My aim was to find the strain along [100] under uniaxial stress for which the volume per atom of Li2ZnSeO (P4/mmm) comes to 12.82 Å³ with an accuracy of 0.01 Å³. I did this with PBE in VASP. Only -1.2, 0, +1.2 and +2.4 % could be used as settings in my runs.

At 0 %, where I began, the value came out as 12.90 Å³. The value so far was too high. Since stretching a crystal usually gives it more volume, I moved to -1.2 %, which gave 12.82 Å³. Since this lies within the tolerance, I took it as the final result and stopped.